## Tuning the volume per atom of BN (zinc blende) by biaxial strain in the (001) plane

To find the biaxial strain in the (001) plane at which BN (zinc blende) has a volume per atom of 5.79 Å³ within 0.02 Å³, runs at several settings are calculated with PBE in CP2K 2026.2. Calculations are available only at -2, -1, 0, +1 and +2 %.

The calculation at +1 %, the first in the series, gives 6.06 Å³. So far the value is too high. It is known that stretching a crystal usually gives it more volume, and this points to -1 % as the next setting. The calculation there gives 5.87 Å³. On a straight line through the last two runs, the target falls at roughly -1.8 %. The next run is therefore at -2 %, which gives 5.78 Å³. The target is reached within the tolerance, and the search finishes here.